Selection from crystals of space group P4/mmm that contain selenium on the basis of volume per atom

This memo sets out a search among 12 crystals of space group P4/mmm that contain selenium for a volume per atom of 21.89 Å³ within 0.50 Å³, calculating one candidate at a time with WC in SIESTA 5.4.2. The mean atomic mass of each candidate is already known and is listed below.

| candidate | mean atomic mass (u) |
|---|---|
| LiPSe2 | 48.96 |
| Na4SeS | 33.83 |
| Pb4Te2SeS | 149.38 |
| MgSnSe2 | 75.24 |
| CaCuSe2 | 65.39 |
| Sn2SeS | 87.11 |
| SnPbTeSe | 133.12 |
| Cd2TeSe | 107.85 |
| Li4SeS | 23.13 |
| Pb2TeSe | 155.24 |
| Pb2SeS | 131.36 |
| K2TaNbSe6 | 82.59 |

Earlier results for crystals of space group P4/mmm that contain selenium show that those with a higher mean atomic mass mostly have a larger volume per atom. This guides the choice of candidates. First candidate: Li4SeS, giving a volume per atom of 16.78 Å³. This is below the target, so a crystal with a higher mean atomic mass was chosen next: MgSnSe2, whose mean atomic mass is 75.24 u. It gives 24.36 Å³. The last two results, joined by a straight line, point to a mean atomic mass of about 58.26 u. CaCuSe2, with 65.39 u, is the closest remaining candidate and gives 22.14 Å³. This is the crystal sought, and the search ends after three runs.